The search runs over 11 crystals that contain oxygen. The target Debye temperature is 953.8 K, within 10.0 K. One candidate at a time gets a PET-MAD-S 1.6 calculation in UPET 0.3.1.

For each candidate, the mean atomic mass is already known. Here it is:

| candidate | structure | mean atomic mass (u) |
|---|---|---|
| LuNb4AgO12 | P-1 | 47.0 |
| MgSiO3 | R-3 | 20.1 |
| AlAgTe2O8 | P2/c | 43.2 |
| ZnO | wurtzite | 40.7 |
| LiTaO3 | R3c | 47.2 |
| Ca4SO3 | Pm-3m | 30.0 |
| V2Pb2O7 | Fd-3m | 57.1 |
| Au2O | Pn-3m | 136.6 |
| Cd2Bi2O7 | C2/m | 68.6 |
| Zn4SO7 | F-43m | 33.8 |
| WMoPb2O8 | I-4 | 68.5 |

Here is a rule of thumb for crystals that contain oxygen. When the mean atomic mass is higher, the Debye temperature is mostly lower. Earlier results support this, and we use it to choose.

We start with Ca4SO3. The result is 604.3 K.

Too low. We move to MgSiO3, whose mean atomic mass is lower at 20.1 u. That gives 947.1 K.

MgSiO3 meets the target. It gives 947.1 K. The search took two runs.